The biaxial strain in the (010) plane is varied until the density of Ba2ScNbO6 (Amm2) lies within 0.03 g/cm³ of 5.82 g/cm³. The density is obtained with PET-OMat-S in UPET 0.3.1. Only the settings -4.5, -3, -1.5 and 0 % are available for calculation.

Run 1 is at -1.5 % and gives 5.87 g/cm³.

The search has so far given a value that is too high. We used the fact that stretching a crystal usually lowers its density to choose the next setting. That setting is 0 %. The result is 5.74 g/cm³. No available setting meets the target of 5.82 g/cm³ within the tolerance. The target falls between the results for -1.5 % and 0 %, which are adjacent settings. Of these two, -1.5 % comes closest, with 5.87 g/cm³. Linear interpolation places the target at about -0.9 %.